## Setting the effective hole mass of AsS (C2/c) through the pressure

At which pressure does the effective hole mass of AsS (C2/c) reach 0.575 mₑ, within 0.005 mₑ? We answer this with rev-vdW-DF2 calculations in VASP 6.6.1. Calculations can be done at 0, 1.5, 3 and 4.5 GPa only.

First run: 3 GPa, giving 0.589 mₑ. The result exceeds the target. With one point the direction is unknown, so we try 0 GPa, which gives 0.687 mₑ. The step increased the distance to the target. A run at 4.5 GPa, in the other direction, gives 0.564 mₑ. The search ends without a match. The target of 0.575 mₑ sits between the results for 3 GPa and 4.5 GPa. These settings are adjacent, and neither result is close enough. The best is 4.5 GPa, giving 0.564 mₑ. Interpolating linearly gives an estimate of about 3.8 GPa.